Among 10 crystals that contain nickel, which one comes to a mean nearest-neighbour distance of 1.976 Å, within 0.020 Å? To find out, PBE calculations are run in VASP, one crystal at a time. The table below gives the known mean atomic mass of each candidate.

| candidate | mean atomic mass (u) |
|---|---|
| Ni3Pt5Si6Ge2 (Pm) | 91.6 |
| Fe2Co2Ni (Imm2) | 57.6 |
| AlCoNi6 (P4/mmm) | 54.8 |
| Co4Ni4Si3Ge (Pm) | 52.3 |
| NiIrRu2Ge2 (P-4m2) | 99.7 |
| Ti3NiPd4Si8 (Pm) | 53.3 |
| FeNi2PO6 (R3) | 30.0 |
| Fe3Ni2IrB6 (Amm2) | 45.2 |
| Ti4Co5Ni (P4/mmm) | 54.5 |
| Co2NiPt3 (P-3m1) | 127.0 |

Among crystals that contain nickel, a higher mean atomic mass has mostly gone with a larger mean nearest-neighbour distance in earlier results. The search uses this to pick candidates.

For Ni3Pt5Si6Ge2, the first candidate, the result is 2.387 Å. That is above the target, so the next candidate has a lower mean atomic mass: Fe3Ni2IrB6, at 45.2 u. It gives 1.977 Å. This crystal is the one that was looked for, so the search stops here.